**Which strain along [001] under uniaxial stress yields the wanted transverse strain in Al3SbAs2 (I-4m2)**

Which strain along [001] under uniaxial stress gives Al3SbAs2 (I-4m2) a transverse strain of -0.21 %? A deviation of up to 0.05 % is accepted. The transverse strain is calculated with PBE in GPAW. The choice of setting is limited to -1.5, -0.75, +0.75 and +1.5 %.

The first run, at +1.5 %, gives -0.47 %.

The result is too low, and a crystal that is stretched in one direction usually shrinks across it. So +0.75 % is the next setting. It yields -0.24 %.

This meets the target, -0.21 %, within the tolerance. The search took two runs.